This section seeks, among 9 crystals of four elements, one whose effective electron mass is 0.340 mₑ within 0.010 mₑ. Each candidate is calculated in turn with PBE in SIESTA. The crystal structures had been relaxed beforehand with LDA. The table below lists the minimum direct gap of each candidate, taken from earlier calculations.

| candidate | structure | minimum direct gap (eV) |
|---|---|---|
| ScGaInN3 | C2/m | 1.85 |
| Zn5CdHg2Te8 | Pm | 0.83 |
| YScInN3 | C2/m | 1.02 |
| ZrHfNi2Sn2 | R3m | 0.96 |
| Zn5CdHg2S8 | Pm | 1.35 |
| Zn5CdHg2Se8 | Pm | 0.67 |
| AlGa4As3P2 | R3m | 1.20 |
| AlIn4As2P3 | R3m | 0.76 |
| Na2H2SeO | Pm | 2.78 |

For crystals of four elements, earlier results indicate that a larger minimum direct gap usually comes with a larger effective electron mass. The search uses this as a guide.

A first calculation for AlIn4As2P3 yields 0.069 mₑ.

Next comes ScGaInN3, chosen for its larger minimum direct gap of 1.85 eV because the last result was too low, and it yields 0.192 mₑ.

With the value too low, Na2H2SeO follows, having a larger minimum direct gap of 2.78 eV. It gives 0.339 mₑ.

With this result inside the tolerance, the search among crystals ends after three runs.